## Screening sheets that contain iodine for a target band gap

Among 9 sheets that contain iodine, we look for a band gap of 1.899 eV, to within 0.100 eV, running PBE in CP2K for one candidate after another.

Listed below is the mean nearest-neighbour distance for each candidate, taken from earlier calculations.

| candidate | mean nearest-neighbour distance (Å) |
|---|---|
| Cd2I2BrCl | 2.8367 |
| AlI3 | 2.7956 |
| WPI | 2.5786 |
| LaBiI6 | 3.1422 |
| NbSeSI2 | 2.5753 |
| VIBrO | 2.1611 |
| NbIBrO | 2.2907 |
| TaIBrO | 2.3390 |
| Y2CIBrN | 2.1949 |

Guiding the choice is a trend from earlier results for sheets that contain iodine: those with a larger mean nearest-neighbour distance mostly have a larger band gap.

With WPI as the starting point, the result is 0.000 eV. That is too low, so a crystal with a larger mean nearest-neighbour distance is next: LaBiI6, whose mean nearest-neighbour distance is 3.1422 Å. It gives 2.967 eV. Drawing a straight line through the last two points suggests a mean nearest-neighbour distance of roughly 2.9393 Å, so Cd2I2BrCl (2.8367 Å) is next. It gives 2.534 eV. Since the result exceeds the target, AlI3 follows, with a smaller mean nearest-neighbour distance of 2.7956 Å, and yields 2.459 eV. Outcome: no crystal found. The results and the guiding rule point to a mean nearest-neighbour distance between 2.5786 Å and 2.7956 Å for the wanted crystal, with 1.899 eV as the aim, yet no untried candidate lies in that interval. Runs made: four runs. Closest result: 2.459 eV, for AlI3.